The aim here is to find the strain along [100] under uniaxial stress at which the density of Si2GeSnO8 (P1) reaches 3.46 g/cm³, within 0.01 g/cm³. The calculations use r2SCAN in the unnamed plane-wave code. Only the settings -2, -1, 0, +1 and +2 % were available for the calculations.

Starting with -2 %, we get 3.49 g/cm³. The value so far is too high. Since stretching a crystal usually lowers its density, the next setting should lie on the side that corrects this, so we try 0 %, which gives 3.43 g/cm³. A linear estimate from the last two runs puts the target near -1.0 %, so we run at -1 %, the closest setting available, and get 3.46 g/cm³. The result is within the tolerance, so the search is complete after three runs in total.